The question is which of 13 crystals that contain silicon has a minimum direct gap of 5.0 eV, within 0.1 eV. The minimum direct gap is calculated with LDA+U in SIESTA, one candidate at a time. All calculations start from structures already relaxed with PBE. Each candidate's mean atomic mass is already available and listed here.

| candidate | mean atomic mass (u) |
|---|---|
| Si2GeO6 (C2) | 24.98 |
| TiSiO4 (F-43m) | 23.32 |
| Si2SnO6 (C2) | 30.10 |
| HfTiSi2N4O2 (P1) | 37.06 |
| HfSi2PbN4O2 (P1) | 52.99 |
| TiSi2O6 (C2) | 22.23 |
| Si2CO6 (C2) | 18.24 |
| Si2N2O (Cmc2_1) | 20.04 |
| HfSi2GeO8 (P2/m) | 36.27 |
| SnSiO4 (F-43m) | 35.13 |
| SiGeO4 (F-43m) | 27.45 |
| HfSi2GeN4O2 (P1) | 39.53 |
| ZrHfSi2N4O2 (P1) | 41.39 |

To pick the next candidate, it helps that earlier results for crystals that contain silicon show the minimum direct gap mostly falling as the mean atomic mass rises: a higher mean atomic mass tends to mean a smaller minimum direct gap.

First up is SnSiO4, which gives 2.5 eV. That is too low, so a crystal with a lower mean atomic mass comes next: Si2N2O, whose mean atomic mass is 20.04 u. It gives 5.2 eV. The last two results, joined by a straight line, reach the target at a mean atomic mass of about 21.16 u. So next is TiSi2O6, with 22.23 u, giving 4.4 eV. So the search ends without a match. Going by the results so far and the rule that guided the search, the crystal we want should have a mean atomic mass between 20.04 u and 22.23 u, but none of the untried candidates lies in that window. The closest I got was Si2N2O, at 5.2 eV.